We want to find the pressure that brings the volume per atom of LaFeAsO (P4/nmm) to 16.458 Å³, give or take 0.050 Å³, using PBE in VASP. Runs can be done at 0, 2, 4 and 6 GPa, but not at any setting in between or beyond.

We start at 0 GPa and get 17.416 Å³.

Physics helps here: pressure lowers the volume per atom. As the current value is too high, we move to 2 GPa. The result is 17.057 Å³.

A straight line through the last two runs reaches the target at about 5.3 GPa. The nearest available setting is 6 GPa, which gives 16.445 Å³.

That falls close enough to 16.458 Å³, and the search is done.